## Searching films with (001) faces for a given ionisation energy

The question is which of these 10 films with (001) faces has an ionisation energy of 5.039 eV, within 0.100 eV. The ionisation energy is calculated with PBE in the unnamed code, one candidate at a time. Earlier calculations give the mean nearest-neighbour distance for every candidate, listed below.

```
candidate     crystal structure    film  mean nearest-neighbour distance (Å)
AgP2(001)                P2_1/c  10.9 Å                               2.2792
GeO2(001)                rutile   7.3 Å                               1.8511
SrMoO4(001)              I4_1/a   6.1 Å                               1.9029
MgO(001)              rock salt  17.0 Å                               2.1214
MnMoO4(001)                P2/c   7.5 Å                               1.8397
YTaO4(001)                 P2_1   5.4 Å                               2.0341
PbS(001)              rock salt   9.0 Å                               2.8999
MgTe(001)             rock salt  14.9 Å                               2.9198
Fe2TeO6(001)           P4_2/mnm  17.9 Å                               1.9104
PbSe(001)             rock salt   6.2 Å                               2.8293
```

In earlier results for films with (001) faces, the mean nearest-neighbour distance and the ionisation energy mostly move in opposite directions. A larger mean nearest-neighbour distance therefore points to a lower ionisation energy, and that guides the choice.

1. The search begins with Fe2TeO6(001), which gives 5.514 eV.
2. To bring the value down, the next candidate has a larger mean nearest-neighbour distance: MgO(001) (2.1214 Å). The result is 5.224 eV.
3. Linearly, the last two results point to a mean nearest-neighbour distance near 2.2560 Å. The next candidate is AgP2(001), whose mean nearest-neighbour distance of 2.2792 Å is nearest, and it gives 5.104 eV.

That matches the target within the tolerance, so the search stops with this crystal.